Calculations with PET-OMAD-S in UPET 0.3.1 were made, one candidate at a time, to find which of 11 crystals that contain selenium had a Young's modulus of 53.4 GPa within 2.0 GPa.

Earlier calculations had already given the volume per atom of every candidate. These values are listed below.

| candidate | structure | volume per atom (Å³) |
|---|---|---|
| Sc2Se3 | R-3c | 23.563 |
| CsInSe2 | I4/mcm | 32.185 |
| Tl3SbSe3 | R3m | 28.837 |
| ZnHg2SeS2 | P1 | 24.111 |
| Bi2SeO2 | I4/mmm | 18.187 |
| GaAg2BSe4 | I-4 | 21.404 |
| CoSe2 | Pa-3 | 15.647 |
| Al2Ga2Se3S3 | Cm | 20.334 |
| MgZn3Hg2Se6 | Cm | 24.987 |
| MgBeSe2 | P3m1 | 21.270 |
| Mg4Cd4Te3SeS4 | Imm2 | 27.522 |

The candidates were ordered using earlier results for crystals that contain selenium: in those, a larger volume per atom mostly meant a lower Young's modulus. First, MgZn3Hg2Se6 was calculated: 46.4 GPa. Being too low, the result pointed to a smaller volume per atom. ZnHg2SeS2 (24.111 Å³) was calculated next and gave 52.4 GPa. This crystal met the target within the tolerance, so the search ended here.